Locating a required effective electron mass among crystals that contain zirconium

Find, among 11 crystals that contain zirconium, one with an effective electron mass of 0.427 mₑ within 0.030 mₑ. Each candidate is calculated in turn with TASK in GPAW 26.7.0. A separate method, r2SCAN, was used to relax the structures first. From earlier calculations, the candidates have the following values of band gap.

| candidate | structure | band gap (eV) |
|---|---|---|
| ZrRuTe | half-Heusler | 1.726 |
| Zr3HfO8 | P-42m | 5.325 |
| Zr3HfS8 | P-43m | 1.869 |
| ZrSO | half-Heusler | 1.979 |
| SrZrO3 | cubic perovskite | 4.629 |
| ZrSiO4 | P2_1/c | 3.767 |
| Zr3HfSe8 | P-43m | 1.422 |
| Ba2ZrTiO6 | Fm-3m | 3.248 |
| ZrGeO4 | P4/nbm | 4.789 |
| ZrSiGe2O8 | Pm | 2.763 |
| ZrSi2Ge4SnO16 | Cm | 3.650 |

Earlier results for crystals that contain zirconium show band gap and effective electron mass mostly rising together: a larger band gap, a larger effective electron mass. The next candidate is chosen accordingly.

Candidate 1 is Ba2ZrTiO6, which gives 0.725 mₑ. Since the value is too high, ZrRuTe follows, its band gap being smaller at 1.726 eV. It yields 0.408 mₑ. The search ends here: this crystal is the one sought, after two runs.